Our target is a lattice parameter c of 7.5434 Å for TaAlGe2O6 (P4/mmm), within 0.0100 Å. We vary the pressure and calculate each setting with PBEsol in GPAW. At present the workflow accepts just the settings 0, 5, 10 and 20 GPa.

At 0 GPa, the first calculation yields 7.6722 Å. The current value is too high, and pressure usually shortens the lattice parameters. The next run therefore uses 5 GPa and returns 7.6029 Å. Drawing a straight line through the last two results, we expect the target at about 9.3 GPa. The closest setting we can use is 10 GPa, which gives 7.5413 Å. This falls within the tolerance, which completes the search in three runs.